Among 9 crystals of space group C2/m, we look for one with a longitudinal speed of sound of 4.33 km/s ± 0.10 km/s. Candidates are calculated one by one with MACE-MPA-0 in MACE. Known volumes per atom of the candidates, from earlier calculations:

| candidate | volume per atom (Å³) |
|---|---|
| HfTa2Mo2C5 | 11.2 |
| Co3Ni3Pt2 | 12.4 |
| TiTaAl2 | 16.3 |
| ZnCd2O3 | 12.5 |
| Cu3Au5Sn8 | 22.1 |
| Fe3Ni2AgPt6 | 14.3 |
| ZrV2N3 | 10.1 |
| Al5Ag | 16.6 |
| ZrGeO4 | 13.5 |

For crystals of space group C2/m, a larger volume per atom has mostly gone with a lower longitudinal speed of sound in earlier results, and the choice follows this.

The search starts with ZrV2N3, which gives 7.06 km/s. Since the value is too high, the next candidate has a larger volume per atom: Al5Ag, with 16.6 Å³. Result: 5.25 km/s. Too high, so next a crystal with a larger volume per atom: Cu3Au5Sn8, at 22.1 Å³. It gives 3.14 km/s. After three runs, the search ends without a match. The results so far and the rule that guided the search put the wanted volume per atom between 16.6 Å³ and 22.1 Å³, but no untried candidate falls in that range. The closest result was that of Al5Ag, at 5.25 km/s.